For TiNbRu2 (Heusler), we search for the pressure that yields a Fermi velocity of 3.65 ×10⁵ m/s, allowing a deviation of 0.02 ×10⁵ m/s. Each trial is a calculation with r2SCAN in GPAW 26.7.0. For this question we are restricted to runs at 0, 5, 10 and 15 GPa.

At 0 GPa, the initial run gives a value of 3.53 ×10⁵ m/s.

The first run already used a setting at one end of the available range, and its value came out too low. Only settings on one side of it are therefore left to try, so the search moves on to 10 GPa, which gives 3.76 ×10⁵ m/s.

Drawing a straight line through the two latest results, we expect the target near 5.2 GPa. We therefore run at 5 GPa, the closest setting available, and obtain 3.65 ×10⁵ m/s.

That is within the tolerance around the target of 3.65 ×10⁵ m/s, which brings the search to an end.